### Matching a desired density among crystals that contain titanium

Which of 13 crystals that contain titanium has a density of 5.657 g/cm³, within 0.100 g/cm³? To find out, the density is calculated with MACE-MPA-0 in MACE, one candidate at a time. Each candidate comes with a known mean atomic mass, collected in the table below.

| candidate | mean atomic mass (u) |
|---|---|
| TiAlNiAg (P4mm) | 60.35 |
| Ti6GaBSb (P-6) | 54.39 |
| ZrTiC2 (P4/mmm) | 40.78 |
| Zr2HfTi2N5 (R3m) | 52.67 |
| ZrTi2N3 (Immm) | 38.16 |
| TiW3 (Cmmm) | 149.85 |
| TiZn2Pd (Heusler) | 71.26 |
| Ti3Ni3Si2Ge (P-6) | 49.83 |
| TiNbSiGeO8 (I-4m2) | 30.79 |
| Ti3V3Si2Ge (P-62m) | 47.25 |
| NaScHfTiO6 (F-43m) | 39.03 |
| Ca2Ti2SO5 (Fmm2) | 28.79 |
| TiMoSnC (Pmm2) | 68.63 |

For crystals that contain titanium, previous calculations show that those with a higher mean atomic mass usually also have a higher density, and the search makes use of this trend.

For TiAlNiAg, the first crystal tried, the result is 6.738 g/cm³.

Since the value is above the target, the search moves to a crystal with a lower mean atomic mass, namely Ti3Ni3Si2Ge (49.83 u), which gives 6.153 g/cm³.

Drawing a straight line through the two latest results suggests a mean atomic mass of roughly 40.91 u. The nearest remaining candidate is ZrTiC2, at 40.78 u, which yields 5.680 g/cm³.

This is within the tolerance of the target value, so this crystal is the answer.